Which of 10 crystals that contain indium has a Debye temperature of 182.24 K, within 9.00 K? We calculate the Debye temperature for one candidate at a time, using MACE-MPA-0 in MACE.

Below is the volume per atom of each candidate. These numbers are from earlier calculations.

| candidate | structure | volume per atom (Å³) |
|---|---|---|
| Ga3InB2P6 | C2 | 18.069 |
| In2Ni3Au | P-3m1 | 15.054 |
| Sc2GaInSe6 | P-6m2 | 26.173 |
| In6Sb2As2PN | P1 | 27.973 |
| InSb | rock salt | 28.591 |
| In4C3 | R-3m | 17.337 |
| Al2In5As5P2 | R3m | 26.881 |
| GaInO3 | R-3 | 11.540 |
| In5P3N2 | R3m | 21.931 |
| In5SbAs4 | I-4m2 | 30.979 |

Among crystals that contain indium, a larger volume per atom mostly goes with a lower Debye temperature. This is known from earlier results. It guided my choice.

First we calculate In5P3N2. It gives 286.06 K.

The result is above the target. The next candidate should have a larger volume per atom. We choose InSb, at 28.591 Å³. It gives 177.08 K.

The value is close enough to 182.24 K. This crystal is the answer.